We want the biaxial strain in the (001) plane at which AuPdSn8 (C222) has a mean nearest-neighbour distance of 2.777 Å, with a tolerance of 0.001 Å. Each run is a PBEsol calculation in GPAW. Only the following settings can be used in a run: -2.25, -1.5, -0.75 and 0 %.

Run 1 is at 0 % and gives 2.791 Å. The next run uses −0.75 % and gives 2.786 Å. This choice follows from two facts: the value so far is too high, and stretching a crystal usually moves its atoms apart. A linear estimate from the last two runs puts the target near −2.10 %. We use the closest available setting, −2.25 %. It gives 2.777 Å. This lies within the tolerance around the target, and the search is complete after three runs.